Finding the pressure at which Hf2TaGeO8 (Pmm2) reaches a target volume per atom

The task is to tune the pressure for Hf2TaGeO8 (Pmm2) until its volume per atom is 10.35 Å³, give or take 0.02 Å³. Each run is a PBEsol calculation in VASP. The setting is limited to a fixed set. It can take 0, 1.5, 3 and 6 GPa, and nothing in between.

The search begins at 0 GPa, where the value is 10.67 Å³. The value so far is too high. Since pressure lowers the volume per atom, the next setting is 1.5 GPa. It gives 10.58 Å³. The linear estimate from the last two runs is about 5.3 GPa. We take 6 GPa, the closest available setting. The result is 10.34 Å³. This is within the tolerance. The search ends after three runs.

Table of runs, in the order made:

| pressure (GPa) | volume per atom (Å³) |
|---|---|
| 0 | 10.67 |
| 1.5 | 10.58 |
| 6 | 10.34 |